Search among films that contain niobium for a target density of states near the Fermi level

Objective: a density of states near the Fermi level of 1.4 states/eV per atom ± 0.1 states/eV per atom among 11 films that contain niobium. Method: PBEsol in VASP, one candidate per run. Earlier calculations give the following values of mean nearest-neighbour distance for the candidates.

| candidate | crystal structure | film | mean nearest-neighbour distance (Å) |
|---|---|---|---|
| Ta5Nb(100) | P2/m | 5.7 Å | 2.663 |
| ZrNbC2(11-20) | R-3m | 6.4 Å | 2.112 |
| TaNbSi4(0001) | – | 9 Å, Ta at the surface | 2.577 |
| NbVS4(100) | Cmmm | 8.2 Å | 2.304 |
| Ta2NbN3(010) | Amm2 | 5.9 Å | 2.103 |
| Nb2CS(11-20) | P6_3/mmc | 8.2 Å | 2.234 |
| ZrNb(001) | P2_1/m | 17.0 Å | 2.793 |
| NbGe2(001) | I4/mmm | 8.5 Å | 2.632 |
| NbRh(110) | P4/mmm | 8.0 Å | 2.714 |
| NbCrO4(100) | I-4m2 | 5.8 Å | 1.886 |
| NbSiAs(100) | – | 10 Å, As at the surface | 2.564 |

In earlier results for films that contain niobium, mean nearest-neighbour distances and densities of states near the Fermi level mostly moved in the same direction: a larger mean nearest-neighbour distance, a higher density of states near the Fermi level. This trend guides the selection here.

Ta5Nb(100) is calculated first and gives 1.1 states/eV per atom. Below target. The next candidate, ZrNb(001), has a larger mean nearest-neighbour distance of 2.793 Å and returns 1.4 states/eV per atom. That matches the target of 1.4 states/eV per atom, so this crystal is the one sought. The search is complete after two runs.